Which of these 10 films that contain yttrium has a minimum direct gap of 3.14 eV, within 0.10 eV? The minimum direct gap is calculated with PBEsol in GPAW, one candidate at a time.

From earlier calculations, the candidates have the following values of mean nearest-neighbour distance:

| candidate | crystal structure | film | mean nearest-neighbour distance (Å) |
|---|---|---|---|
| Y4SeC2S(11-20) | – | 7 Å, S at the surface | 2.401 |
| YClO(100) | P4/nmm | 3.9 Å | 2.364 |
| NaYSO(11-20) | P3m1 | 8.5 Å | 2.184 |
| Y4InN5(010) | Immm | 4.8 Å | 2.266 |
| Y2TeO6(10-11) | R-3 | 9.8 Å | 1.967 |
| Y2Si2O7(110) | C2/m | 16.1 Å | 1.746 |
| CaYAsS(110) | P4/mmm | 5.7 Å | 2.805 |
| Y2SeC(11-20) | R-3m | 3.7 Å | 2.359 |
| LuYO3(11-20) | P6_3/mmc | 3.6 Å | 2.094 |
| YTlBr4(010) | Cmmm | 15.7 Å | 2.833 |

The choice is guided by earlier results for films that contain yttrium, where the minimum direct gap is mostly smaller when the mean nearest-neighbour distance is larger. We start with NaYSO(11-20), which gives 3.00 eV. Too low. We move to a smaller mean nearest-neighbour distance and try LuYO3(11-20) (2.094 Å), which gives 3.12 eV. So this is the crystal we were looking for.